For PdPt (P4/mmm), the density is to be brought to 16.236 g/cm³, within 0.010 g/cm³, by varying the biaxial strain in the (001) plane. Calculations with PET-OMat-S in UPET 0.3.1 supply the values. Results can be obtained at -0.75, 0, +0.75 and +1.5 %, but not at intermediate settings.

At +1.5 %, the starting point, the result is 16.163 g/cm³. The value so far is too low. Since stretching a crystal usually lowers its density, the next setting is 0 %. It gives 16.270 g/cm³. A straight line through the last two runs reaches the target at about +0.48 %. The nearest available setting is +0.75 %, which gives 16.216 g/cm³. The results for 0 % and +0.75 %, two neighbouring settings, enclose the target of 16.236 g/cm³, yet neither is within the tolerance. No setting is found. The best available is +0.75 %, with 16.216 g/cm³. Linear interpolation between the two suggests about +0.47 %.

The runs described above are listed below in the order in which they were made.

```
strain (%)  density (g/cm³)
1.5                  16.163
0                    16.270
0.75                 16.216
```